Which biaxial strain in the (110) plane gives ZnCu2GeSe4 (I-42m) a volume per atom of 22.740 Å³? We accept any result within 0.030 Å³. To find out, we run PET-OMat-S calculations in UPET. Keep in mind that only a few settings are available. They are 0, +0.75, +1.5 and +2.25 %.

We begin at 0 %. The first run gives 22.542 Å³.

The current value is too low. Here the physics helps, since stretching a crystal usually gives it more volume. The next setting is therefore +0.75 %. It gives 22.757 Å³. This result is within the tolerance. No more runs are needed.